We want to know at which pressure the density of AuSn (NiAs type) reaches 12.277 g/cm³, within 0.030 g/cm³. We answer this with PBEsol calculations in GPAW. Runs are available at 0, 2, 4 and 6 GPa and at no other settings.

At 0 GPa, the starting point, the calculation yields 11.626 g/cm³. The value obtained so far is too low. Since pressure raises the density, the next run uses 2 GPa, which gives 11.872 g/cm³. From the last two results, a linear estimate places the target at roughly 5.3 GPa. The run at 6 GPa, the nearest available setting, yields 12.298 g/cm³. With this result inside the tolerance, we stop after three runs.